# Finding the biaxial strain in the (001) plane that gives Na4SeS (P4/mmm) the wanted strain normal to the plane

Target for Na4SeS (P4/mmm): a strain normal to the plane of 0.69 %, within 0.10 %. I change the biaxial strain in the (001) plane and calculate each setting with PBEsol in VASP. The settings open to me are -2, -1, +1 and +2 %, and nothing else.

Run 1 at -2 %: 1.30 %. Result is too high. From physics, a crystal that is stretched in a plane usually gets thinner across it. Next I ran +1 %, and it gave -0.62 %. The linear estimate from the last two runs is about -1.0 %. I used -1 %, the closest setting, and got 0.64 %. Close enough to 0.69 %. Search done.